### Al3Ni (R-3m): the strain along [0001] under uniaxial stress for a given volume per atom

At which strain along [0001] under uniaxial stress does the volume per atom of Al3Ni (R-3m) reach 14.501 Å³, within 0.007 Å³? Calculations with PET-OMat-S in UPET 0.3.1 answer this. Runs are possible only at -0.75, 0, +0.75 and +1.5 %.

A first calculation at 0 % yields 14.460 Å³. So far the value is too low. It is known that stretching a crystal usually gives it more volume. This points to +1.5 % as the next setting. The result is 14.550 Å³. Joined by a straight line, the last two runs reach the target at about +0.68 %. So the next run is at +0.75 %, the nearest setting available. It gives 14.504 Å³. The result is close enough to the target. No further runs are needed.